# Selecting crystals of three elements by density

Which of 14 crystals of three elements has a density of 3.72 g/cm³, within 0.20 g/cm³? The density is calculated with PBEsol+U in Quantum ESPRESSO 7.5, one candidate at a time.

Candidates listed with their known mean atomic mass:

| candidate | mean atomic mass (u) |
|---|---|
| Zn4Se3S (P-43m) | 66.3 |
| CrRuO3 (R3c) | 40.2 |
| ZnCdO2 (Cmmm) | 52.4 |
| Mg4ZnSe5 (I4/m) | 55.7 |
| SiGeO4 (F-43m) | 27.5 |
| BaTiO3 (P4mm) | 46.6 |
| BaTiO3 (P3m1) | 46.6 |
| TiSiO4 (F-43m) | 23.3 |
| SnSiO4 (Cmmm) | 35.1 |
| Zr3HfO8 (P-43m) | 48.3 |
| HfTiO4 (I4_1/a) | 48.4 |
| MgTiO3 (R3m) | 24.0 |
| Ti3AlN (Pm-3m) | 36.9 |
| KFeF3 (cubic perovskite) | 30.4 |

The candidates are crystals of three elements. Earlier results for crystals of three elements indicate that a higher mean atomic mass mostly comes with a higher density, and this guides which candidate is tried.

SnSiO4 comes first and gives 5.87 g/cm³.

Above target, so a lower mean atomic mass is needed. TiSiO4, at 23.3 u, gives 1.88 g/cm³.

Linear estimate: a mean atomic mass of about 28.7 u. The nearest remaining candidate, SiGeO4 (27.5 u), gives 2.42 g/cm³.

Below target, so a higher mean atomic mass is needed. KFeF3, at 30.4 u, gives 3.61 g/cm³.

With this result the crystal meets the target of 3.72 g/cm³, after four runs in all.